Which value of the biaxial strain in the (001) plane brings HfTi2Ni2Si3 (Pm) to the wanted volume per atom

The question was what biaxial strain in the (001) plane brings the volume per atom of HfTi2Ni2Si3 (Pm) to 14.227 Å³, give or take 0.010 Å³. I searched for the answer with PBEsol in VASP 6.6.1. Any run I do has to be at one of 0, +1, +2 and +3 %, as no other settings are possible.

Starting at 0 %, I got a value of 14.143 Å³. The value so far was too low. Since stretching a crystal usually gives it more volume, I knew which side to go to, and the next run at +1 % gave 14.187 Å³. Following a straight line through the last two results, I expected the target near +1.9 %. So I tried +2 %, the nearest setting, and got 14.252 Å³. I could not find a setting within the tolerance. The target, 14.227 Å³, lies between what I got for +1 % and for +2 %, which are next to each other in the list. +2 % is closer, with 14.252 Å³, and linear interpolation suggests the target would be reached near +1.6 %.

Here is the full list of runs, in the order I ran them.

```
strain (%)  volume per atom (Å³)
0                         14.143
1                         14.187
2                         14.252
```